At what strain along [111] under uniaxial stress would the density of TaC (rock salt) reach 14.308 g/cm³, within 0.010 g/cm³? Calculations with PET-MAD-S 1.6 in UPET were used to find out. Only a fixed set of settings was available for the simulations: -1.5, 0, +1.5 and +3 %.

Starting at 0 %, the calculation returned 14.439 g/cm³. With the current value too high, the search drew on a basic fact: stretching a crystal usually lowers its density. Following it, the next run was made at +1.5 % and gave 14.376 g/cm³. Drawing a straight line through the two latest results suggested about +3.1 %. The nearest setting, +3 %, gave 14.312 g/cm³. The value was within the tolerance of the target, which ended the search after three runs.